## Which of the crystals that contain silicon reaches the wanted minimum direct gap

Among 14 crystals that contain silicon, the one with a minimum direct gap of 4.215 eV, within 0.200 eV, was sought by calculating one candidate after another with HSE06@PBE in GPAW 26.7.0. The calculations start from structures that had already been relaxed with PBEsol.

The mean atomic mass, already known for each candidate, is listed in the following table.

```
candidate,mean atomic mass (u)
HfSiGePbO8 (Imm2),51.2
HfSi2SnO8 (Pmmm),40.1
Si7Ge4Sn (Cm),50.5
Si2GeSnO8 (P1),31.3
HfSi4C5 (I-4),35.1
ZrSiO4 (P2_12_12),30.6
Hf5SiN8 (R-3m),73.8
ZrSiGeN4 (I2_12_12_1),35.4
Si9Ge (Imm2),32.5
Si3N4 (P6_3/m),20.0
HfSiCO6 (P1),35.0
SiSn3O8 (P2),42.7
SnSiO4 (I4_1/amd),35.1
SiGe2SnO8 (Immm),35.0
```

Since earlier results for crystals that contain silicon mostly pair a higher mean atomic mass with a smaller minimum direct gap, candidates were chosen with this in mind.

The search begins with Hf5SiN8, which gives a minimum direct gap of 2.481 eV.

Being too low, the result leads to Si7Ge4Sn, a candidate with a lower mean atomic mass of 50.5 u. Its calculation gives 0.797 eV.

The result for Si7Ge4Sn moved away from the target, against the rule of thumb, so the mean atomic mass is evidently not all that counts. The search goes on. As the result falls short of the target, Si3N4, with a lower mean atomic mass of 20.0 u, is calculated next and gives 6.037 eV.

A linear estimate from the two latest results places the target near a mean atomic mass of 30.6 u, so ZrSiO4, whose mean atomic mass of 30.6 u is the closest among those remaining, is next. It gives 5.239 eV.

Drawing a straight line through the last two points gives a mean atomic mass of roughly 44.2 u for the target, and the nearest remaining candidate, SiSn3O8 (42.7 u), yields 3.485 eV.

From a straight line through the last two results, the target should lie at a mean atomic mass of about 37.7 u. Among the remaining crystals, ZrSiGeN4, at 35.4 u, is closest and gives 4.384 eV.

That matches 4.215 eV within the tolerance, so this crystal is the one being looked for.